**Selection of a crystal by electron affinity from films that contain phosphorus**

We sought, among 9 films that contain phosphorus, a crystal with an electron affinity of 5.0 eV to within 0.1 eV. Candidates were calculated one after another with WC using GPAW. These calculations were performed on structures relaxed earlier with PBE. Earlier calculations provide the band gap for all candidates, as summarised below.

```
candidate	crystal structure	film	band gap (eV)
In2AsP(11-20)	P3m1	4.3 Å	1.931
Ga3In2P5(100)	Imm2	6.0 Å	0.670
Ga2AsP(11-20)	R3m	8.0 Å	1.128
AlGa2P2N(100)	Imm2	7.3 Å	0.417
GaP(110)	zinc blende	5.8 Å	0.485
Al3AsP2(100)	Imm2	11.8 Å	1.110
Ga5AsP4(010)	Cm	7.9 Å	1.189
In2PN(11-20)	P3m1	7.8 Å	0.676
AlGaSbP(11-20)	R3m	8.3 Å	0.954
```

Among films that contain phosphorus, a larger band gap has mostly been found together with a smaller electron affinity in earlier results, and the selection of candidates was guided accordingly.

For In2PN(11-20), the first candidate, the calculation yields 4.6 eV. To raise the result, we selected a crystal with a smaller band gap: GaP(110), at 0.485 eV. Its calculation yields 4.9 eV. This agrees with the target of 5.0 eV within the tolerance, so this crystal is the one sought, identified after two runs.